Target volume per atom for TiNbSi2 (Immm): search over biaxial strain in the (001) plane

Using Quantum ESPRESSO 7.5 with PBEsol, we vary the biaxial strain in the (001) plane for TiNbSi2 (Immm) until its volume per atom comes to 15.00 Å³, within 0.01 Å³. Runs are possible only at -0.5, 0, +0.5 and +1 %, so the answer is limited to these settings.

The first run, at 0 %, gives 14.85 Å³. Setting +1 % is tried next and gives 14.99 Å³. The choice follows from the last result being too low, since stretching a crystal usually gives it more volume. This is within the tolerance, so the search stops here.